# Solution sheet: strain along [111] under uniaxial stress and the volume per atom of FeCo (CsCl type)

Task: find the strain along [111] under uniaxial stress at which FeCo (CsCl type) has a volume per atom of 10.711 Å³, within 0.010 Å³. The runs use LDA in GPAW 26.7.0. The choice of setting is limited to -2, -1, 0, +1 and +2 %.

The first run is at −2 %. It gives 10.496 Å³. The current value is too low. Physics tells us that stretching a crystal usually gives it more volume. This points to −1 %, which gives 10.552 Å³. A straight line through the last two runs reaches the target at about +1.8 %. The nearest available setting is +2 %. It gives 10.717 Å³. This meets the target. At +2 % the value is 10.717 Å³.

For reference, the table below shows each run in turn.

```
strain (%)  volume per atom (Å³)
−2                        10.496
−1                        10.552
2                         10.717
```